Question: at which biaxial strain in the (001) plane does the band gap of ZrHfO4 (I4_1/a) reach 3.995 eV, within 0.010 eV? We answer this with LDA calculations in Quantum ESPRESSO. Before these calculations, all structures had been relaxed with PBEsol. Runs are only possible at -1, -0.5, 0, +0.5 and +1 %.

The first run, at 0 %, gives 4.209 eV.

Too high so far. We do not yet know which way to move, so we test -0.5 %. This gives 4.240 eV.

That step moved away from the target. Going the other way, we try +1 %. This gives 3.997 eV.

That is within the tolerance of the target. The search ends here.